The question for Y3AlGaN5 (Cm) is at which share of Y replaced by Sc its band gap reaches 0.823 eV, within 0.008 eV. We answer it with PBE calculations in CP2K 2026.2. Before these calculations, the structures had already been relaxed with PBEsol. We can run the calculation at 0, 33.3, 66.7 and 100 %, but not at settings between these values.

A first run at 66.7 % yields 0.916 eV. That is too high, and one run does not tell us which way to go, so we made a second run at 0 %. It gives 0.979 eV. The last step went the wrong way, so the next run is at 100 %, on the other side. It gives 0.825 eV. This result is inside the tolerance, so the search is complete.

For reference, all of these runs are collected in the following table in the order they were carried out.

```
share replaced (%)  band gap (eV)
66.7                        0.916
0                           0.979
100                         0.825
```